### The thickness of a film with (110) faces that gives NaCl (rock salt) a chosen ionisation energy

For NaCl (rock salt), the aim is to locate the thickness of a film with (110) faces at which the ionisation energy equals 6.278 eV within 0.006 eV. The runs below were done with PBE+D3(BJ) in Quantum ESPRESSO. Structural relaxation was done separately, with PBE, prior to the calculations reported here. Calculations for this entry are available only at 4, 8.1, 12.1 and 16.1 Å.

Starting at 8.1 Å, the calculation gives 6.357 eV. The result is above what is sought. To learn which way the setting should change, a second calculation is done at 16.1 Å, which gives 6.279 eV. With this the result falls inside the tolerance, so no further runs are needed.